# Finding the biaxial strain in the (010) plane that gives Zr2TiPdSi4 (Pm) a chosen in-plane stress

For Zr2TiPdSi4 (Pm), the question is which biaxial strain in the (010) plane brings the in-plane stress to 2.2 GPa within 0.4 GPa. Calculations with r2SCAN in VASP were used to find out. Only a fixed set of settings was available for the calculations, namely -2.4, -1.2, +1.2 and +2.4 %, so the answer has to be one of these.

The search began with a run at -1.2 %, giving -2.2 GPa. It is known that more stretching needs more tensile stress. As the result up to this point was too low, this pointed towards +2.4 %, which gave 3.9 GPa. A linear estimate from the last two runs puts the target at roughly +1.4 %, so the next run was at +1.2 %, the closest setting available. It gives 2.0 GPa. This is within the tolerance, so the search ended here.